The biaxial strain in the (10-10) plane is sought at which the density of Mo6SnS8 (R-3) comes to 5.571 g/cm³, within 0.008 g/cm³. The density is calculated with SevenNet-0 in SevenNet. Runs can be made only at -0.8, 0, +0.8 and +1.6 %.

Run 1 (+0.8 %): 5.512 g/cm³. It is known that stretching a crystal usually lowers its density. With the value too low, the search moves to −0.8 %, which gives 5.591 g/cm³. Between −0.8 % and +0.8 % the result crosses the target. Run at 0 %: 5.553 g/cm³. The available settings do not reach 5.571 g/cm³ within the tolerance. The bracketing neighbours are −0.8 % and 0 %, and the closer of the two is 0 %, with 5.553 g/cm³. Joining the two results by a straight line, the target corresponds to about −0.38 %.